# Adjustment of biaxial strain in the (001) plane for a prescribed density of Sr2TiSnO6 (I4/m)

Calculations with MACE-MPA-0 in MACE were used to determine the biaxial strain in the (001) plane at which the density of Sr2TiSnO6 (I4/m) reaches 5.809 g/cm³, within 0.020 g/cm³. No settings other than -2.4, -1.2, 0, +1.2 and +2.4 % were considered in the calculations.

The first run, at 0 %, gives 5.627 g/cm³. The next run used −2.4 %, which gave 5.801 g/cm³. This setting was chosen on the side indicated by physics, since stretching a crystal usually lowers its density and the preceding value was too low. The deviation from the target is within the tolerance. The search was therefore closed.